The candidates are 11 films with (100) faces. The goal is an ionisation energy of 4.54 eV, within 0.10 eV. We calculate the ionisation energy of one candidate after another, with r2SCAN in GPAW. The geometries used here were relaxed with another method, PBE. The table below gives the band gap for each candidate. The values come from earlier calculations.

| candidate | crystal structure | film | band gap (eV) |
|---|---|---|---|
| Ga2BAs3(100) | Imm2 | 7.6 Å | 0.84 |
| Si2GeC(100) | Pmn2_1 | 8.6 Å | 0.53 |
| Al2GaAs3(100) | Imm2 | 10.2 Å | 1.14 |
| In3AsP2(100) | I-4m2 | 8.5 Å | 1.32 |
| SiGe(100) | Pnma | 13.1 Å, H-capped | 0.78 |
| Ga2O3(100) | C2/m | 18.2 Å | 2.60 |
| LiBeAs(100) | – | 9 Å, Li at the surface | 1.43 |
| Ga3BiAs2(100) | I-4m2 | 8.5 Å | 0.50 |
| RbAlF4(100) | P4/mbm | 5.2 Å | 6.71 |
| BeO(100) | P4_2/mnm | 4.6 Å | 6.08 |
| AlGa2P2N(100) | Imm2 | 7.3 Å | 0.77 |

The rule for films with (100) faces is simple. A larger band gap mostly comes with a higher ionisation energy. So band gap guides the search.

The first candidate is AlGa2P2N(100). Its ionisation energy comes out as 5.37 eV.

The value is too high. A smaller band gap should help, so we try Ga3BiAs2(100) (0.50 eV). It gives 4.52 eV.

The result meets 4.54 eV. This is the crystal we sought, found after two runs.